For B2SbAs3 (P-6m2), the biaxial strain in the (0001) plane is sought at which a density of 5.152 g/cm³ is obtained, with a tolerance of 0.020 g/cm³. All runs were carried out with PBE+D3(BJ) in GPAW 26.7.0. The settings accessible to the calculations are restricted to -2, -1, 0, +1 and +2 %.

The first calculation, at 0 %, gives 4.904 g/cm³.

Because stretching a crystal usually lowers its density, and the current value is too low, the search was moved to -1 %. There, 5.015 g/cm³ was obtained.

A straight line through the last two results reaches the target at about -2.2 %. The nearest available setting, -2 %, gives 5.148 g/cm³.

Since the deviation from 5.152 g/cm³ is within the tolerance, this setting was accepted and the search was terminated after three runs.